We asked at which biaxial strain in the (0001) plane the strain normal to the plane of MgGeN2 (P3m1) reaches 0.423 %, to within 0.040 %, and answered this with PBE calculations in VASP 6.6.1. Runs could be performed only at -1, -0.5, +0.5 and +1 %.

At −0.5 %, the first calculation yields 0.223 %.

At this point the value is too low. It is known that a crystal that is stretched in a plane usually gets thinner across it. Following this, we chose −1 %, which gives 0.443 %. That result lies within the tolerance, so the search stops after two runs.